The target is a mean nearest-neighbour distance of 1.656 Å for Si2N2O (Cmc2_1), within 0.001 Å, and the variable to adjust is the strain along [100] under uniaxial stress. Each run was a calculation with LDA in VASP 6.6.1. The calculations were limited to the settings -2.4, -1.2, 0, +1.2 and +2.4 %. Any answer therefore refers to one of these values rather than to a point in between.

The search began with a run at +1.2 %, giving 1.666 Å. It is known that stretching a crystal usually moves its atoms apart. As the result up to this point was too high, this pointed towards -1.2 %, which gave 1.659 Å. A linear estimate based on the last two runs gives about -2.2 %. The nearest available setting is -2.4 %, and there the result is 1.656 Å. As this falls within the tolerance, no further runs were needed.

The runs are set out below in the order they were done.

\begin{tabular}{lr}
\hline
strain (\%) & mean nearest-neighbour distance (Å) \\
\hline
1.2 & 1.666 \\
-1.2 & 1.659 \\
-2.4 & 1.656 \\
\hline
\end{tabular}